Target for NiSi2 (fluorite): a work function of 4.655 eV, within 0.010 eV. I vary the thickness of a film with (110) faces and calculate each setting with PBE in the unnamed code. Runs are possible at 5.8, 9.6, 13.5 and 17.3 Å only, so I have to work with those points.

Starting point: 9.6 Å, giving 4.759 eV.

Too high. With a single run I cannot tell the direction, so I make a second run at 5.8 Å, which gives 4.975 eV.

The last step went the wrong way. At 13.5 Å, on the opposite side, I get 4.675 eV.

Closer, but not there yet. I go on to 17.3 Å, which gives 4.649 eV.

That is within the tolerance, so I stop here after four runs.

For reference, here are all the runs, in the order I ran them.

\begin{tabular}{lr}
\hline
thickness (Å) & work function (eV) \\
\hline
9.6 & 4.759 \\
5.8 & 4.975 \\
13.5 & 4.675 \\
17.3 & 4.649 \\
\hline
\end{tabular}